The biaxial strain in the (0001) plane is sought at which the density of Si7Ge4SnC4 (P3m1) comes to 4.34 g/cm³, to within 0.01 g/cm³. Runs use PBEsol with VASP. Calculations are available only at -1.6, -0.8, 0, +0.8 and +1.6 %.

The first run, at 0 %, gives 4.25 g/cm³. The last result is too low. As stretching a crystal usually lowers its density, the next candidate is -1.6 %, whose run gives 4.34 g/cm³. This satisfies the tolerance. No more settings are tried.